Finding the strain along [001] under uniaxial stress that gives CoNiSiGe (Pmm2) the wanted volume per atom

We need the strain along [001] under uniaxial stress that brings the volume per atom of CoNiSiGe (Pmm2) to 11.921 Å³, within 0.005 Å³. Runs are made with PBEsol in VASP 6.6.1. Runs are possible at 0, +0.8, +1.6 and +2.4 % only.

Start at 0 %. Result: 11.821 Å³.

It is known that stretching a crystal usually gives it more volume. The value is too low, so +1.6 % is the next setting. It gives 11.889 Å³.

A straight line through the last two runs reaches the target at about +2.35 %. The nearest available setting is +2.4 %. It gives 11.918 Å³.

The target was 11.921 Å³. This result is within the tolerance, so the search stops.

The table gives every run described above, in order of execution.

\begin{tabular}{lr}
\hline
strain (\%) & volume per atom (Å³) \\
\hline
0 & 11.821 \\
1.6 & 11.889 \\
2.4 & 11.918 \\
\hline
\end{tabular}